Here I determine, with PBEsol calculations in VASP, the pressure at which Pb (fcc) has a density of 11.574 g/cm³ within 0.050 g/cm³. Only the settings 0, 1, 2 and 3 GPa can be calculated here.

Starting at 0 GPa, I get 11.451 g/cm³.

The last result was too low. Since pressure raises the density, the target lies toward 1 GPa, and that run gave 11.683 g/cm³.

No setting meets the tolerance. The target of 11.574 g/cm³ lies between the results for 0 GPa and 1 GPa, which are neighbours, but neither is close enough. The closest is 1 GPa with 11.683 g/cm³, and a straight line between the two results reaches the target at about 0.5 GPa.